Target: a band gap of 0.9 eV, within 0.1 eV. Candidates: 10 crystals that contain gallium. Method: G0W0@r2SCAN in VASP 6.6.1, one calculation at a time. Structures: relaxed first with HSE06, a separate method.

The table gives the mean atomic mass, known for all candidates.

\begin{tabular}{lrr}
\hline
candidate & structure & mean atomic mass (u) \\
\hline
GaP & zinc blende & 50 \\
Al7GaP4N4 & P1 & 27 \\
Ga2CdSiAs4 & I-42m & 72 \\
Al3Ga3Sb2As3P & Cm & 66 \\
Sc3Al4GaN8 & Cm & 27 \\
Li3AlGa2O6 & Cm & 24 \\
Ga3Sb2As5 & Imm2 & 83 \\
Ga2SbP & P-4m2 & 73 \\
GaInAsP & Pmm2 & 73 \\
MgGa2SiAs4 & Aem2 & 61 \\
\hline
\end{tabular}

For crystals that contain gallium, a higher mean atomic mass mostly goes with a smaller band gap. We use this to pick the next candidate.

First candidate: GaP, giving 2.3 eV. Too high. Next comes a crystal with a higher mean atomic mass, Ga2SbP (73 u). Result: 0.9 eV. That is close enough to 0.9 eV. This crystal is the answer.